For C (diamond) I wanted the thickness of a hydrogen-capped film with (110) faces at which the minimum direct gap reaches 2.059 eV, within 0.020 eV. I searched for it with PBE calculations in VASP 6.6.1. Runs can be done at 5.1, 8.8, 12.6 and 16.4 Å and at no other setting.

My first run was at 8.8 Å. It gave 2.120 eV.
The result lies above the target, but one run says nothing about the direction, so I added a run at 5.1 Å. That gave 2.351 eV.
The last step went the wrong way, so I tried 16.4 Å, on the other side. It gave 1.998 eV.
The target is enclosed by the results at 8.8 Å and 16.4 Å, so the next run was at 12.6 Å. That gave 2.059 eV.
Since this lies within the tolerance, no further runs were needed. The search took four runs in total.